Adjusting biaxial strain in the (001) plane to obtain a given effective hole mass for SnF4 (I4/mmm)

Using GPAW 26.7.0 with SCAN, I determine at which biaxial strain in the (001) plane the effective hole mass of SnF4 (I4/mmm) is 3.045 mₑ, to within 0.010 mₑ. Before these calculations, I had relaxed the crystal structures with r2SCAN+D3(BJ). The protocol allows runs at -1.6, -0.8, 0, +0.8 and +1.6 % and at no other settings.

Run 1 is at 0 %. It gives 3.070 mₑ.

With the value above the target and only one run done, I probe at −0.8 %. The result is 3.006 mₑ.

The search ends without a match. Neighbouring settings −0.8 % and 0 % bracket the target of 3.045 mₑ, yet both results stay outside the tolerance. I record 0 % as the closest, with 3.070 mₑ, and note that linear interpolation puts the target at about −0.31 %.